V3Ni (Pm-3n): setting the density by share of V replaced by Nb

Using VASP with SOGGA, we look for the share of V replaced by Nb at which the density of V3Ni (Pm-3n) comes to 7.5 g/cm³, to within 0.1 g/cm³. Runs are possible only at 0, 16.7, 66.7, 83.3 and 100 %.

First run: 83.3 %, giving 8.6 g/cm³. With the value above target and no direction yet known, a run at 100 % follows and yields 8.9 g/cm³. From the last two results, a straight line suggests roughly 22 %. The nearest choice is 16.7 %, which gives 7.5 g/cm³. The target of 7.5 g/cm³ is met within the tolerance, and the search is complete after three runs.